Here, 10 crystals of space group R3m that contain germanium are candidates, and the task is to find one whose bulk modulus is 85.0 GPa, within 0.4 GPa. Bulk modulus is calculated for each in turn with PBEsol in CP2K 2026.2. The table below lists the mean nearest-neighbour distance of each candidate, taken from earlier calculations.

| candidate | mean nearest-neighbour distance (Å) |
|---|---|
| Ge4SnTe2S3 | 2.74 |
| GeSnTeS | 2.84 |
| Si11Ge3 | 2.37 |
| GeSnPCl | 2.77 |
| Ge4TeSe3 | 2.71 |
| GePbTeS | 2.88 |
| SiGeSn2 | 2.54 |
| Ge4Te3Se | 2.76 |
| GeSe | 2.69 |
| GeS | 2.59 |

For crystals of space group R3m that contain germanium, earlier results indicate that the bulk modulus is mostly lower where the mean nearest-neighbour distance is larger, which informs the choice of candidate.

First, GeSnPCl is calculated, giving 47.6 GPa. Si11Ge3 follows, as its mean nearest-neighbour distance of 2.37 Å is smaller and the last result was too low. The result is 84.8 GPa. The search is complete, since this crystal's result is within the tolerance.